Reaching a target density in AlIn3As4 (R3m) by adjusting the biaxial strain in the (0001) plane

At what biaxial strain in the (0001) plane does the density of AlIn3As4 (R3m) come to 5.165 g/cm³, within 0.009 g/cm³? Calculations with PBE+D3(BJ) in CP2K answer this. The available settings are limited to -2.4, -1.6, -0.8 and 0 %.

We start at -2.4 % and get 5.280 g/cm³. Our current value is too high, and stretching a crystal usually lowers its density. The search therefore moves to -0.8 %, which gives 5.161 g/cm³. This is close enough to the target, and no further runs are needed. Between the runs, the value would pass exactly 5.165 g/cm³ at about -0.854 %, judging by interpolation.